We search for the strain along [11-20] under uniaxial stress that brings the uniaxial stress of MoS2 (P6_3/mmc) to 1.8 GPa ± 0.3 GPa, using LDA in SIESTA. The accessible settings are limited to -1.5, -0.75, +0.75 and +1.5 %.

The first run, at +1.5 %, gives 3.2 GPa. Because more stretching needs more tensile stress, a value that is too high points to +0.75 % as the next setting. That run gives 1.7 GPa.

This meets the target within the tolerance, which ends the search. The interpolated setting for exactly 1.8 GPa is about +0.800 %.